Screening films with (010) faces that contain nitrogen for a chosen ionisation energy

Question: which of the 13 films with (010) faces that contain nitrogen has an ionisation energy of 3.901 eV, within 0.090 eV? I calculate the ionisation energy with PBEsol in VASP, one candidate at a time. Earlier calculations give the following mean nearest-neighbour distance for the candidates:

\begin{tabular}{lrrr}
\hline
candidate & crystal structure & film & mean nearest-neighbour distance (Å) \\
\hline
YSc2AlInN5(010) & Imm2 & 9.2 Å & 2.18 \\
GaAlN2(010) & Pmc2\_1 & 5.4 Å & 1.83 \\
Ga3AsPN(010) & Cm & 5.5 Å & 2.08 \\
LaCN2Cl(010) & P2\_1/m & 4.0 Å & 1.78 \\
Al2GaN3(010) & – & 14 Å, Al at the surface & 1.87 \\
Si2SnN4(010) & P2\_1/m & 6.1 Å & 1.72 \\
YAl2InN4(010) & – & 12 Å, Y at the surface & 1.96 \\
MgSiN2(010) & Pna2\_1 & 9.7 Å & 1.79 \\
Sc3AlN4(010) & C2/m & 4.6 Å & 2.01 \\
MgCd2C3N6(010) & C2/m & 5.2 Å & 1.46 \\
AlB3P2N2(010) & Cm & 4.6 Å & 1.65 \\
ScAlN2(010) & Cm & 15.4 Å & 1.92 \\
Sr2CN2Cl2(010) & C2/m & 4.2 Å & 2.04 \\
\hline
\end{tabular}

Among films with (010) faces that contain nitrogen, a larger mean nearest-neighbour distance has mostly gone with a lower ionisation energy in earlier results, so I let the mean nearest-neighbour distance guide my choice.

Run 1 is LaCN2Cl(010), giving 6.486 eV.

Too high. I switch to a larger mean nearest-neighbour distance, choosing YSc2AlInN5(010) at 2.18 Å: 3.886 eV.

This crystal meets the target of 3.901 eV, and the search is over.